The task is to find the biaxial strain in the (0001) plane at which the basal-plane lattice thermal conductivity at 300 K of TiSi2C3 (P3m1) reaches 131.26 W/(m K), within 0.20 W/(m K). We answer it with PET-OMat-S calculations in UPET. Here the available settings are -1.5, -0.75, 0, +0.75 and +1.5 %, and results exist for no others.

At 0 %, the first run gives a value of 127.51 W/(m K). The result falls short of the target, and one run cannot tell us which way to go. A second run at +1.5 % gives 116.41 W/(m K).

On a straight line through the last two points, the target lies at about −0.51 %. The closest setting we can use is −0.75 %, and there the result is 131.14 W/(m K). Since this lies within the tolerance of the target value, we stop here, having made three runs in total.

Taken together, the runs described so far are these, listed in the order in which they were performed:

| strain (%) | basal-plane lattice thermal conductivity at 300 K (W/(m K)) |
|---|---|
| 0 | 127.51 |
| 1.5 | 116.41 |
| −0.75 | 131.14 |